The search looks among 14 crystals that contain aluminium for one with a minimum direct gap of 1.7 eV, to within 0.1 eV. Candidates are calculated one after the other with r2SCAN+D4 in VASP. The calculations start from structures that had already been relaxed with PBEsol.

The mean atomic mass of each candidate is already known and is listed below:

| candidate | structure | mean atomic mass (u) |
|---|---|---|
| Al2GaAs3 | Imm2 | 58 |
| Al2GaInN4 | Cm | 37 |
| AlGaIn2O6 | R3 | 42 |
| AlInO3 | R-3c | 38 |
| CsAlSiO4 | Pna2_1 | 36 |
| Mg3Al2O6 | R3m | 20 |
| GaAlN2 | R-3m | 31 |
| Al5InN6 | P3m1 | 28 |
| AlBN2 | R3m | 16 |
| AlBiO3 | R-3c | 57 |
| Al2In3P5 | I-4m2 | 55 |
| LaAlO3 | cubic perovskite | 43 |
| Al2GaInP4 | R3m | 45 |
| Al2SbP | R3m | 52 |

For crystals that contain aluminium, earlier results suggest that the minimum direct gap is mostly smaller where the mean atomic mass is higher. The choice of candidates follows this trend.

The calculation for Al2SbP, the first candidate, gives 0.9 eV. That is too low, so a crystal with a lower mean atomic mass comes next: Al2GaInP4, whose mean atomic mass is 45 u. It gives 1.7 eV. Since the value is within the tolerance, this crystal is the answer, and no further crystals need to be checked.